**Crystals that contain oxygen: locating a crystal by its band gap**

Which of these 9 crystals that contain oxygen reaches a band gap of 3.4 eV, to within 0.1 eV? Candidates were calculated one by one, r2SCAN in the unnamed code. Mean atomic mass is available for all candidates beforehand:

| candidate | mean atomic mass (u) |
|---|---|
| TiInO3 (cubic perovskite) | 42.1 |
| Zr2Ge2SeO (P4mm) | 70.4 |
| Cu2GeSnO6 (R3) | 41.4 |
| NaLuTi2O6 (Amm2) | 39.0 |
| Tl2PbO3 (Cmcm) | 110.7 |
| YAlO3 (Imma) | 32.8 |
| GeO2 (Pbcn) | 34.9 |
| Ti3Pb2O8 (C2/m) | 52.8 |
| LiAu7O4 (C2/m) | 120.8 |

Earlier results for crystals that contain oxygen show that those with a higher mean atomic mass mostly have a smaller band gap. That guides the choice here. Starting with Zr2Ge2SeO, the band gap comes out as 0.0 eV. Too low. Moving to a lower mean atomic mass, I ran YAlO3 (mean atomic mass 32.8 u) and got 5.0 eV. Linear estimate from the last two points: mean atomic mass about 44.8 u. Nearest candidate left: TiInO3 at 42.1 u. Result: 0.0 eV. From a straight-line estimate the target should lie at a mean atomic mass of about 35.8 u. Next is GeO2 (34.9 u), giving 2.8 eV. Nothing found. Going by the data collected and the rule the search follows, the window for mean atomic mass is 32.8 u to 34.9 u, and no remaining candidate sits inside it. The nearest value came from GeO2: 2.8 eV.